## Finding the biaxial strain in the (10-10) plane that gives ScB2 (P6/mmm) a chosen Drude plasma energy

In this search, the setting that changes is the biaxial strain in the (10-10) plane, and the goal is a Drude plasma energy of 5.633 eV for ScB2 (P6/mmm), within 0.007 eV. All runs use PBEsol in the unnamed plane-wave code. It helps to keep in mind that the calculations cover just -1.6, -0.8, 0, +0.8 and +1.6 %, and nothing beyond these settings.

We begin at 0 %, which gives 5.682 eV. Since the result lies above the target and one run says nothing about the trend, a second run follows at -0.8 %. The result is 5.706 eV.

Following a straight line through the latest two runs leads to roughly +1.63 %. At +1.6 %, the closest setting, the value is 5.595 eV. A linear estimate from the last two runs puts the target near +0.78 %. The nearest setting we can use is +0.8 %, and it yields 5.630 eV. That result lies within the tolerance, and the search ends here, after four runs.